You wanted to know which of the 12 crystals that contain thallium has a density of 5.065 g/cm³, within 0.100 g/cm³. Since the density has to be calculated for one candidate at a time, I ran them one after another with PBEsol in Quantum ESPRESSO.

Below is a table of the candidates with their mean atomic mass, known in advance.

| candidate | mean atomic mass (u) |
|---|---|
| VTl3Se3S (R3m) | 116.63 |
| ZnTlGe (P6_3mc) | 114.13 |
| KAl2TlCl8 (Cmmm) | 48.42 |
| AlTlF4 (P4/mmm) | 51.23 |
| CaTl2Si2 (P4mm) | 101.00 |
| ScTlF4 (P4/mmm) | 54.22 |
| ZrAlTlAs2 (P-4m2) | 94.49 |
| Na2LiTlF6 (Fm-3m) | 37.13 |
| La2MgTl (Heusler) | 126.63 |
| ScTlSeS (P2/m) | 90.09 |
| NaTlSe2 (I-4m2) | 96.33 |
| Tl2CdTe4 (I-4) | 147.37 |

The choice was guided by earlier results for crystals that contain thallium, where those with a higher mean atomic mass mostly also have a higher density. My first choice was CaTl2Si2, and its density turned out to be 5.898 g/cm³. To bring the value down, the next candidate needed a lower mean atomic mass, so I took ScTlSeS (90.09 u), which gave 6.331 g/cm³. The rule of thumb failed for ScTlSeS, whose result lay further from the target, so the mean atomic mass alone does not settle it. The search continued from that point. Since the result was above the target, I moved to ScTlF4, with a lower mean atomic mass of 54.22 u, and got 5.115 g/cm³. That makes this crystal the one being looked for, and the search stops here.